The aim is to identify, among 16 films that contain tantalum, a crystal with a density of states near the Fermi level within 0.030 states/eV per atom of 0.202 states/eV per atom. The density of states near the Fermi level is obtained with PBEsol in VASP for a single candidate at a time.

Previous calculations have established the mean nearest-neighbour distance of all candidates. The values are collected in the table that follows.

\begin{tabular}{lrrr}
\hline
candidate & crystal structure & film & mean nearest-neighbour distance (Å) \\
\hline
TaMo(010) & – & 14 Å, Ta at the surface & 2.72 \\
TaSi2(001) & I4/mmm & 16.3 Å & 2.60 \\
TaAgW3(010) & Cm & 4.6 Å & 2.63 \\
Ta2VSi6(001) & C222 & 6.5 Å & 2.53 \\
TaNbW2Si8(010) & Cmm2 & 4.0 Å & 2.49 \\
Ta3B4(010) & Immm & 4.9 Å & 2.02 \\
Ta2W(100) & Fmmm & 8.1 Å & 2.64 \\
Ta2NbSi6(001) & C222 & 19.7 Å & 2.57 \\
TaRu3(111) & Cu3Au type & 4.5 Å & 2.56 \\
TaSeN(001) & P2\_1/c & 8.4 Å & 2.14 \\
TaB2(11-20) & P6/mmm & 6.2 Å & 1.98 \\
TaNbN2(11-20) & P-6m2 & 7.4 Å & 2.09 \\
TaP4(001) & C2/c & 8.3 Å & 2.24 \\
HfTaN2(11-20) & P-6m2 & 6.0 Å & 2.08 \\
Zr2TaC2N(001) & I4/mmm & 6.8 Å & 2.19 \\
HfTaCN(11-20) & R3m & 4.7 Å & 2.15 \\
\hline
\end{tabular}

Among films that contain tantalum, a larger mean nearest-neighbour distance has generally gone together with a higher density of states near the Fermi level in earlier results, and the search makes use of this.

Starting with Ta2NbSi6(001), one obtains a density of states near the Fermi level of 0.557 states/eV per atom.

A smaller mean nearest-neighbour distance is called for, as the last value was too high. For TaP4(001), with a mean nearest-neighbour distance of 2.24 Å, the calculation gives 0.438 states/eV per atom.

This is too high, so a crystal with a smaller mean nearest-neighbour distance is taken next: Ta3B4(010), whose mean nearest-neighbour distance is 2.02 Å. It gives 0.692 states/eV per atom.

For Ta3B4(010), the value departs from the target rather than approaching it, which shows that the mean nearest-neighbour distance is not all that matters. The search goes on. Since the value is too high, TaB2(11-20) is calculated next, its mean nearest-neighbour distance (1.98 Å) being smaller. The result is 0.213 states/eV per atom.

This crystal is the one sought, and the search concludes after four runs.